To find the biaxial strain in the (001) plane that brings the minimum direct gap of Ga2AsP (P-4m2) to 0.88 eV, within a tolerance of 0.02 eV, a sequence of PBE+D3(BJ) calculations was run with PySCF. The geometries entering these calculations stem from an earlier relaxation with PBEsol. Because runs can be performed only at 0, +0.75, +1.5 and +2.25 %, the discussion that follows is confined to these settings.

The search begins at 0 %, where the result is 1.08 eV.
A value that is too high at the very end of the range leaves only the settings on one side to be tried, and the search accordingly moved to +1.5 %, where the result was 0.88 eV.
As this result falls within the tolerance around the target of 0.88 eV, the search stopped at this point.